The target is a transverse speed of sound of 1.5 km/s, within 0.1 km/s, among 11 crystals of the CsCl type. Calculations with PET-MAD-S 1.6 in UPET were done for one candidate at a time.

The table below lists the mean nearest-neighbour distance of each candidate, taken from earlier calculations.

| candidate | mean nearest-neighbour distance (Å) |
|---|---|
| YHg | 3.22 |
| ThAs | 3.15 |
| MgRh | 2.67 |
| GaRu | 2.60 |
| YZn | 3.09 |
| AlRu | 2.58 |
| KBr | 3.45 |
| YCd | 3.24 |
| TaMo | 2.79 |
| HfOs | 2.81 |
| ScRu | 2.77 |

For crystals of the CsCl type, earlier results suggest that a larger mean nearest-neighbour distance usually goes with a lower transverse speed of sound. This trend helped to decide which candidate to try next. I began with MgRh, which gives 3.1 km/s. The value is above the target, so the next candidate has a larger mean nearest-neighbour distance. This is YHg (3.22 Å), which gives 1.7 km/s. The last two results give a linear estimate of about 3.30 Å for the mean nearest-neighbour distance. Among those left, YCd comes nearest at 3.24 Å, and its result is 2.2 km/s. The result for YCd moved away from the target, against the rule of thumb, so the mean nearest-neighbour distance is clearly not all that matters. The search continues below. Since the result is too high, I moved to KBr, whose mean nearest-neighbour distance is larger at 3.45 Å, and this gives 1.5 km/s. Since this is within the tolerance, the search ended here with the crystal that was being looked for, having needed four runs.